At which thickness of a film with (110) faces does the electron affinity of GaP (zinc blende) reach 3.975 eV, within 0.008 eV? Calculations with HSE06@PBE in GPAW answer this. All calculations use structures relaxed earlier with PBEsol. The available settings are 3.8, 7.7, 11.5 and 15.4 Å. Runs at other settings are not possible.

At 15.4 Å, the first calculation gives 3.990 eV. The value from the first run, made at an end of the range, is too high. The settings left all lie on one side. The next run uses 11.5 Å and yields 3.970 eV. With this result inside the tolerance, the search for 3.975 eV is complete.